# Searching among crystals that contain titanium for a crystal with a prescribed effective hole mass

We search 12 crystals that contain titanium for a crystal with an effective hole mass of 1.606 mₑ, accepting deviations up to 0.040 mₑ. Each candidate is calculated separately with PBE in GPAW. Before these calculations, the crystal structures had been relaxed with PBEsol. The starting point is the band gap of the candidates, taken from earlier calculations and given in the following table.

| candidate | structure | band gap (eV) |
|---|---|---|
| TiSnSe4 | I-4 | 0.470 |
| Zr2HfTiO8 | I-4 | 3.419 |
| BaCa2Ti3O9 | Cmmm | 1.871 |
| TiSiO4 | I4_1md | 1.641 |
| BaSrHfTiO6 | F-43m | 2.554 |
| Zr3TiS8 | Pmm2 | 0.799 |
| TiSiO4 | P321 | 3.449 |
| NaScTi2O6 | P4/mmm | 1.485 |
| BaTi2SnO6 | Imm2 | 1.393 |
| BaTiAl2O6 | R32 | 1.586 |
| CaTi2SnO6 | Pmm2 | 1.789 |
| TiSnSe4O12 | P-1 | 2.698 |

Since earlier results for crystals that contain titanium show a larger effective hole mass mostly accompanying a larger band gap, this relation serves as a guide in the search.

For NaScTi2O6, with which the search opens, the result is 1.166 mₑ. To raise the value toward the target, a crystal with a larger band gap is chosen next: BaSrHfTiO6, at 2.554 eV, which gives 1.185 mₑ. This is too low, so the next candidate should have a larger band gap. We choose Zr2HfTiO8, whose band gap is 3.419 eV, and obtain 1.620 mₑ. The crystal therefore matches the target within the tolerance and is the one the search was looking for.